This entry follows a search among 11 crystals that contain iodine for an effective electron mass of 0.36 mₑ, to within 0.01 mₑ. Each candidate was calculated in turn with PBE in CP2K. The crystal structures were relaxed beforehand with PBEsol, a different method from the one used for the values here.

The minimum direct gap of each candidate is known from earlier calculations and listed below.

| candidate | structure | minimum direct gap (eV) |
|---|---|---|
| Cs2SnPbI6 | P4/m | 0.7 |
| CsRbPb2I6 | P4/mmm | 1.2 |
| Ag6ICl5 | Cmmm | 2.4 |
| Cs2Pb2IBr2Cl3 | Pmm2 | 1.5 |
| NaTlPb2I6 | P4/mmm | 1.2 |
| RbTlPb2I6 | P4/mmm | 1.2 |
| NaSr2IO6 | Fm-3m | 2.3 |
| Cd2As3I | C2/c | 1.2 |
| CsRbPtI6 | F-43m | 0.4 |
| Li6ICl5 | Cmmm | 5.8 |
| Rb3Ge3I6Br2Cl | Cm | 0.4 |

Earlier data on crystals that contain iodine point the way here. Those with a larger minimum direct gap mostly show a larger effective electron mass.

The search begins with RbTlPb2I6, which gives 0.15 mₑ. That is too low, so a crystal with a larger minimum direct gap comes next: Ag6ICl5, with a minimum direct gap of 2.4 eV. It gives 0.24 mₑ. The result lies below the target. We therefore moved to a larger minimum direct gap and tried Li6ICl5 (5.8 eV), which gives 0.43 mₑ. The search aimed at 0.36 mₑ and ends here without a hit. The results so far, together with the rule used to choose candidates, put the minimum direct gap of the wanted crystal between 2.4 eV and 5.8 eV. No untried candidate lies in that window. Of the crystals computed, Li6ICl5 came closest, with 0.43 mₑ.